To see where the phonon-limited resistivity at 300 K of WC (WC type) comes to 14.0 μΩ cm within 0.2 μΩ cm, I varied the biaxial strain in the (0001) plane and calculated each case with r2SCAN in the unnamed plane-wave code. Runs are possible only at 0, +1, +2 and +3 %.

Starting at 0 %, I got a value of 12.9 μΩ cm.

The value from my first run was too low, and that run had used the last setting available in that direction. That left one side only, so I tried +1 % and got 13.9 μΩ cm.

This meets the target of 14.0 μΩ cm within the tolerance, and I ended the search after two runs.